Find, with PBE in the unnamed code, the share of S replaced by Te that gives Cd3SeS2 (Cm) a lattice parameter b of 4.4241 Å within 0.0200 Å. The calculations can be run at 0, 25, 50, 75 and 100 % and at no other setting.

The first run, at 0 %, gives 4.2571 Å.

With the extreme setting the value is too low, which leaves settings on one side only. 25 % comes next and gives 4.3405 Å.

A straight line through the last two runs reaches the target near 50 %. The nearest available setting, 50 %, gives 4.4209 Å.

This lies within the tolerance. Done after three runs.

The table below gathers these runs in sequence.

| share replaced (%) | b (Å) |
|---|---|
| 0 | 4.2571 |
| 25 | 4.3405 |
| 50 | 4.4209 |